At which strain along [0001] under uniaxial stress does the band gap of In2SeS (R3m) come to 0.591 eV, within 0.010 eV? The question was answered with PBE+D3(BJ) calculations carried out in VASP. Runs are available at -1.5, -0.75, 0, +0.75 and +1.5 % and at no other settings, which means the setting in question can only be one of these.

The first run, at 0 %, gives 0.482 eV. This is too low, and since one run alone does not show which way to go, a second run is made at +1.5 %, giving 0.594 eV. This satisfies the tolerance, and the search is complete.